**Finding the strain along [0001] under uniaxial stress that gives LiFeN (P6_3mc) the uniaxial stress we want**

At what strain along [0001] under uniaxial stress does the uniaxial stress of LiFeN (P6_3mc) reach -1.8 GPa, to within 0.2 GPa? In this example we answer that question with vdW-DF-C09 calculations in SIESTA 5.4.2. Only the following settings are available for the runs: -1.5, -0.75, +0.75 and +1.5 %.

Starting at +0.75 %, we obtain 0.7 GPa.

At the moment the value is too high. It helps to recall that more stretching needs more tensile stress. Following this, we choose -1.5 %, and the result is -1.8 GPa.

The result is close enough to the target value of -1.8 GPa, so no further runs are needed.